# Picking, from crystals that contain oxygen, a crystal with a chosen longitudinal speed of sound

The task is to find, among 13 crystals that contain oxygen, a crystal whose longitudinal speed of sound is 5.203 km/s within 0.100 km/s. Each candidate is computed in turn with SevenNet-l3i5 in SevenNet 0.13.0. For every candidate, the mean atomic mass is known in advance:

```
candidate   structure  mean atomic mass (u)
Sc3GaO6           R-3                    30
MnCu3O4          Fmmm                    39
GdAlGa2O6          Cm                    42
LaLuAl2O6      P2_1/c                    46
ZrHfGe2O8        C222                    45
Li16Sb2N8O        R-3                    18
MgTiGeO5         Amm2                    28
Mg2Zn5CdO8         Pm                    38
BaZr2PbO6      P4/mmm                    62
Ba2MnHgO4      P4/mmm                    74
GeSb2O6            R3                    46
ZnCdSn2O6          R3                    51
MgCuO2             Cm                    30
```

To guide the choice, we use a trend from earlier results for crystals that contain oxygen: those with a higher mean atomic mass mostly have a lower longitudinal speed of sound. Starting with GdAlGa2O6, the calculation gives a longitudinal speed of sound of 5.860 km/s. To bring the value down, ZnCdSn2O6 is calculated (mean atomic mass 51 u, higher): 5.185 km/s. That result matches the target of 5.203 km/s, and the search stops after two runs.